# Adjusting biaxial strain in the (0001) plane to reach a target volume per atom in MnS (R-3m)

The aim is to find the biaxial strain in the (0001) plane that brings the volume per atom of MnS (R-3m) to 16.58 Å³, within a tolerance of 0.04 Å³. The calculations are carried out with SevenNet-0 in SevenNet 0.13.0. Calculations could be carried out only at the following settings: -3.6, -2.4, -1.2 and 0 %.

The series began at -3.6 %, with a result of 16.03 Å³. It is known that stretching a crystal usually gives it more volume. As the present value is too low, the search moved to -1.2 %, which gave 16.59 Å³. This result falls within the accepted tolerance around the target of 16.58 Å³. No further setting was tested.